# Screening crystals of four elements for their band gap

The task here is to find, among 15 crystals of four elements, a crystal whose band gap is 3.577 eV within 0.200 eV. Each candidate is calculated in turn with r2SCAN+D3(BJ) in the unnamed code.

The known values of the mean atomic mass for all candidates are collected in the table below.

```
candidate,structure,mean atomic mass (u)
ScGaAu2Se4,P-3m1,103.06
ScTaBi2Cl2,P2/m,119.13
ZrTiSe5S,Pm,70.75
In4TeSeC2,R3m,86.23
Y2Bi2Te3S3,Pm,107.48
GaInAsN,Cm,68.37
SrPtTeO6,P312,56.25
VPtSe3S,P3m1,85.83
TeH4CN2,P2_1/c,21.46
HfNbCN,C2,74.35
Sr2ScTaO6,C2/c,49.71
NaYZr2O6,Amm2,39.03
Al2Ga3InN6,C2/m,38.50
Sr2CaMoO6,I4/m,40.73
Ba2LaNbO6,C2/m,60.25
```

For crystals of four elements, earlier results indicate that the band gap is mostly smaller where the mean atomic mass is higher. The choice of candidates follows this trend.

For Y2Bi2Te3S3, the first candidate, the calculation yields 0.881 eV.

This is too low, so the next candidate should have a lower mean atomic mass. We take Ba2LaNbO6, with a mean atomic mass of 60.25 u, and obtain 3.613 eV.

The result agrees with the target within the tolerance, so the search ends with this crystal.